### Screening crystals of four elements for a chosen formation energy

Which of 8 crystals of four elements reaches a formation energy of -0.5703 eV/atom, within 0.0900 eV/atom? Each candidate is calculated in turn with PBEsol in VASP.

The following table gives, for each candidate, the volume per atom obtained in earlier calculations.

```
candidate    structure  volume per atom (Å³)
BaHfAl2O6        I-42m                 10.69
NiCu2SnS4        I-42m                 18.37
Ta3Nb2Si2C3       Imm2                 13.22
Y2CoNiO6          P4mm                 10.37
ScAlBi2O6          R3m                 12.63
Al2Ga2InSb5         C2                 29.97
Ba2TiPbO6         Pmm2                 14.27
Zn3CdSe2S2        Cmm2                 22.10
```

Earlier results for crystals of four elements show that those with a larger volume per atom mostly have a higher formation energy. The choice of candidate follows this rule. For BaHfAl2O6, the first candidate, the formation energy comes out as -3.0220 eV/atom. This result is too low, so a crystal with a larger volume per atom is taken next: Zn3CdSe2S2, with a volume per atom of 22.10 Å³. It gives -0.6804 eV/atom. Since the result is too low, Al2Ga2InSb5 is taken next, with its larger volume per atom of 29.97 Å³. It gives -0.1036 eV/atom. After three runs, the search closes without a match. The guiding rule and the data gathered point to a volume per atom between 22.10 Å³ and 29.97 Å³, but none of the remaining candidates lies there. The nearest value obtained was that of Zn3CdSe2S2, at -0.6804 eV/atom.